For 15 crystals that contain oxygen, PBE+D3(BJ) calculations in VASP determine the minimum direct gap one crystal at a time until one matches 5.5 eV within 0.1 eV. Before these calculations, we relax all crystal structures with PBE.

Below, we list the mean atomic mass that is already known for each candidate.

| candidate | mean atomic mass (u) |
|---|---|
| MgZnIn4O8 (F-43m) | 48.4 |
| InCuO2 (R-3m) | 52.6 |
| LaLuAl2O6 (I-42m) | 46.4 |
| GeSnO4 (Cmmm) | 42.6 |
| GeO2 (P3_221) | 34.9 |
| SiO2 (P6_322) | 20.0 |
| Zn3Sn2O5 (Imm2) | 51.4 |
| Ba2HgB2O6 (R-3m) | 53.9 |
| SbPO5 (Cc) | 33.2 |
| Na2CdSnO4 (P-6m2) | 42.6 |
| Al3InO6 (R-3) | 29.2 |
| AsPO5 (Cc) | 26.6 |
| SiGeO4 (Cmmm) | 27.5 |
| CsNa2BO3 (Pmmn) | 34.0 |
| GeO2 (P3_121) | 34.9 |

The search draws on a trend from earlier results: crystals that contain oxygen with a higher mean atomic mass mostly have a smaller minimum direct gap.

1. First, we calculate AsPO5 and obtain 2.8 eV.
2. Since the value is too low, we move to a lower mean atomic mass and calculate SiO2 (20.0 u), which yields 5.5 eV.

The result falls within the tolerance of the target, so this crystal is the one sought, found after two runs.